### Exercise: finding a target electron affinity among films with (11-20) faces

Using VASP 6.6.1 with PBE, we calculate the electron affinity of 9 films with (11-20) faces, one at a time, looking for a value of 3.445 eV within 0.100 eV.

The following table gives the band gap for each candidate, as found in earlier calculations.

\begin{tabular}{lrrr}
\hline
candidate & crystal structure & film & band gap (eV) \\
\hline
GaInCu2O4(11-20) & P-3m1 & 4.8 Å & 0.29 \\
InBPN(11-20) & R3m & 8.5 Å & 0.18 \\
LiCuCl2(11-20) & P3m1 & 3.9 Å & 2.50 \\
BaYbPBr(11-20) & R3m & 4.4 Å & 1.28 \\
HgSe(11-20) & wurtzite & 8.9 Å & 0.83 \\
Al2InAs3(11-20) & P3m1 & 8.3 Å & 1.21 \\
BaCO3(11-20) & R3m & 10.8 Å & 3.87 \\
CdTe(11-20) & wurtzite & 14.0 Å & 1.29 \\
CdPbSeS(11-20) & R3m & 8.5 Å & 1.73 \\
\hline
\end{tabular}

To guide the choice, we rely on earlier results for films with (11-20) faces: where the band gap is larger, the electron affinity is mostly smaller.

The first candidate is InBPN(11-20), whose electron affinity comes out at 4.607 eV. Too high. A larger band gap should help, so CdTe(11-20) is next, with a band gap of 1.29 eV. It gives 4.064 eV. The last two results, joined by a straight line, point to a band gap near 2.56 eV. We therefore try LiCuCl2(11-20) (2.50 eV), the nearest remaining candidate, and obtain 2.624 eV. A straight line through the last two results puts the target at a band gap of about 1.81 eV. Of the remaining candidates, CdPbSeS(11-20) comes nearest (1.73 eV), and it gives 3.551 eV. After four runs, the search stops without a match. Judging by the results so far and the rule that guided the search, the crystal we want should have a band gap between 1.73 eV and 2.50 eV, but none of the untried candidates falls in that range. The closest result was that of CdPbSeS(11-20), at 3.551 eV.